This problem asks for the biaxial strain in the (0001) plane that brings the volume per atom of LuNbSe4 (P-6m2) to 23.23 Å³, within 0.03 Å³. Each run is a PBE+D3(BJ) calculation in the unnamed code. Runs are possible at -1, -0.5, 0, +0.5 and +1 %, and at no intermediate or other setting.

The initial calculation at -0.5 % yields 23.15 Å³. It is known that stretching a crystal usually gives it more volume. As the value so far is too low, the next setting lies on the side this indicates, and the run at +0.5 % gives 23.46 Å³. The target lies between the results at -0.5 % and +0.5 %, so the next run is made at 0 %, which lies between them. It gives 23.30 Å³. The target of 23.23 Å³ lies between the results for -0.5 % and 0 %, which are neighbouring settings, but neither result is within the tolerance. The closer of the two is 0 %, with 23.30 Å³. A straight line between the two results reaches the target at about -0.23 %.